### A worked example: biaxial strain in the (0001) plane and the volume per atom of PtSnSeS3 (P3m1)

For PtSnSeS3 (P3m1), we look for the biaxial strain in the (0001) plane that gives a volume per atom of 22.530 Å³ (within 0.020 Å³). Calculations with optB88-vdW in CP2K 2026.2 will tell us. Runs are possible at -0.8, 0, +0.8 and +1.6 %, and at no other setting.

First try: 0 %. This gives 22.369 Å³. We are too low at the moment. Recall that stretching a crystal usually gives it more volume. This points us to +1.6 %, which gives 22.699 Å³. A linear estimate gives about +0.78 %. We pick +0.8 %, the closest available setting. The run gives 22.536 Å³. The result lies within the tolerance. The search is over after three runs.

Below, each run appears once, in the order in which it was made.

```json
[
  {"strain (%)": 0, "volume per atom (Å³)": 22.369},
  {"strain (%)": 1.6, "volume per atom (Å³)": 22.699},
  {"strain (%)": 0.8, "volume per atom (Å³)": 22.536}
]
```